This section looks for the pressure at which the volume per atom of CdPbSe2 (R3m) comes to 32.1 Å³ (to within 0.2 Å³). The calculations use PET-MAD-S 1.6 in UPET. Calculations can be run only at the following settings: 0, 1, 2 and 4 GPa.

At 0 GPa, the starting point, the result is 33.7 Å³. The value so far is too high. Since pressure lowers the volume per atom, the next setting to try is 2 GPa, which gives 32.0 Å³. Since this is close enough to 32.1 Å³, the search ends at this point. To reach 32.1 Å³ exactly, interpolation between the runs suggests a setting of about 1.88 GPa.